### Which strain along [100] under uniaxial stress gives MnCdTeSe (Cm) the wanted transverse strain

To find the strain along [100] under uniaxial stress that gives MnCdTeSe (Cm) a transverse strain of 0.50 % within 0.05 %, I ran PBEsol calculations in the unnamed code. We can only run the calculations at -1.5, -0.75, +0.75 and +1.5 %.

At +0.75 %, the first run gives -0.26 %. The value so far is too low. Since a crystal that is stretched in one direction usually shrinks across it, the next run was -0.75 %, which gave 0.26 %.

A straight line through the last two runs reaches the target at about -1.44 %. The nearest available setting is -1.5 %, which gives 0.52 %. This meets the target of 0.50 % within the tolerance, and the search stops after three runs.